Target: a band gap of 5.65 eV for Al2SiO5 (P-1), give or take 0.01 eV. The setting to find is the strain along [100] under uniaxial stress. Calculations are done with PBEsol in VASP 6.6.1. The available settings are -2.4, -1.6, -0.8 and 0 %. There are no runs at any other setting.

At 0 %, the result is 5.53 eV.

Too low at an extreme setting means the search can only move one way. The next run uses -1.6 % and returns 5.61 eV.

A straight line through the last two runs reaches the target at about -2.40 %. The nearest available setting is -2.4 %, which gives 5.65 eV.

This lies within the tolerance of the target, and the search is done.

The table below repeats each run from the text above, in chronological order.

```
strain (%),band gap (eV)
0,5.53
-1.6,5.61
-2.4,5.65
```